At which biaxial strain in the (001) plane does the mean nearest-neighbour distance of TaNbCN (Pm) reach 2.246 Å, within 0.001 Å? We answer this with calculations using SevenNet-l3i5 in SevenNet. Only the following settings can be used in a run: -1, 0, +1 and +2 %.

Starting at 0 %, the calculation gives 2.237 Å. The next run uses +2 % and gives 2.256 Å. This choice follows from two facts: the value so far is too low, and stretching a crystal usually moves its atoms apart. The linear estimate from the last two runs is about +0.9 %. At +1 %, the nearest available setting, the result is 2.246 Å. This meets the target: at +1 %, the result is 2.246 Å.

The table below lists all runs described above, in the order in which they were made.

```
strain (%),mean nearest-neighbour distance (Å)
0,2.237
2,2.256
1,2.246
```